Which of these 12 crystals of space group Pm has a bulk modulus of 166.6 GPa, within 8.0 GPa? The bulk modulus is calculated with MACE-MPA-0 in MACE 0.3.16, one candidate at a time. Here is the mean nearest-neighbour distance for each candidate, taken from earlier calculations.

```
candidate     mean nearest-neighbour distance (Å)
CrMoBiSb3                                  2.7340
Ti4Ni3PdSi4                                2.4184
FeNi3B4                                    1.9416
AlCd2Pd                                    2.6864
Pd3PtSi2Ge2                                2.4739
Ca4ZrHf3S12                                2.5777
Pd2PtIrGe4                                 2.5014
Al3In3Co2Au2                               2.5511
Ti4Ni3RuSi4                                2.4174
HfSi5C6                                    1.9166
Nb3Ir4WSi4                                 2.4769
NiPdRu6Si4                                 2.4379
```

Earlier results for crystals of space group Pm show that those with a larger mean nearest-neighbour distance mostly have a lower bulk modulus. This helps decide which candidate to try next.

First up is Ca4ZrHf3S12. Its bulk modulus comes out at 53.8 GPa. Too low. We move to a smaller mean nearest-neighbour distance and try Ti4Ni3PdSi4 (2.4184 Å), which gives 161.3 GPa. This is the crystal the search was after, found after two runs.